Among 12 crystals of space group P-3m1, the aim is to find one whose volume per atom equals 21.77 Å³ to within 0.90 Å³. Candidates are calculated one after another with PBE in the unnamed code.

For all candidates, the mean atomic mass is already available, as listed below.

```
candidate  mean atomic mass (u)
CaAl2Sb2                     68
Sn3O2                        78
Pt2Se3                      125
Ca2Ti2N                      38
Ti3Pb2O2                     84
Re2Sb3                      148
B2P3                         23
Zr2B3                        43
Zn3Cl2                       53
Rb                           85
Ge2Bi2S                     119
Bi2Te5                      151
```

Within crystals of space group P-3m1, earlier results link a higher mean atomic mass to a larger volume per atom in most cases. The candidates are chosen accordingly.

The calculation for Rb, taken first, yields 87.60 Å³.

Too high a value calls for a lower mean atomic mass, so B2P3 (23 u) follows. It gives 12.71 Å³.

A linear estimate from the last two results puts the target near a mean atomic mass of 31 u. The nearest remaining candidate is Ca2Ti2N (38 u), which yields 20.77 Å³.

A straight line through the last two results places the target at a mean atomic mass of about 40 u. Of the remaining candidates, Zr2B3 comes closest with 43 u, and it gives 13.20 Å³.

The result for Zr2B3 moved away from the target, against the rule of thumb, so the mean atomic mass does not account for everything. The search continues. To raise the value, the next candidate is CaAl2Sb2, with a higher mean atomic mass of 68 u. Its result is 26.31 Å³.

The last two results, joined by a straight line, point to a mean atomic mass of about 59 u. Zn3Cl2, with 53 u, is the closest remaining candidate and gives 22.24 Å³.

This crystal fulfils the condition, which concludes the search.